**Crystals of space group C2/m that contain oxygen: selection by volume per atom**

Which of 13 crystals of space group C2/m that contain oxygen has a volume per atom of 12.923 Å³, within 0.300 Å³? Candidates are run in turn with PBEsol in VASP. The known mean atomic mass of each candidate is listed below.

```
candidate    mean atomic mass (u)
La2Ta2O9                       60
GdAlO3                         46
LiCu7O4                        43
K2WO4                          47
ZrV3O8                         31
Ba2Bi2Se3O2                   107
Ga4GeO8                        37
La2MnSnO6                      55
Li4CdGeO4                      28
InCu3Rh2O6                     51
Zr3Ti2O10                      35
Ti5NbO12                       29
Mg4ZnCdO6                      31
```

Guiding rule, from earlier results for crystals of space group C2/m that contain oxygen: the mean atomic mass and the volume per atom mostly rise together, so a higher mean atomic mass points to a larger volume per atom.

ZrV3O8 is calculated first and gives 10.409 Å³.

Since the result is below target, LiCu7O4 is chosen for its higher mean atomic mass of 43 u. It gives 12.527 Å³.

The last two results, joined by a straight line, point to a mean atomic mass of roughly 45 u. Next: GdAlO3 (46 u), result 12.889 Å³.

This crystal meets the target, and no further candidates need to be checked.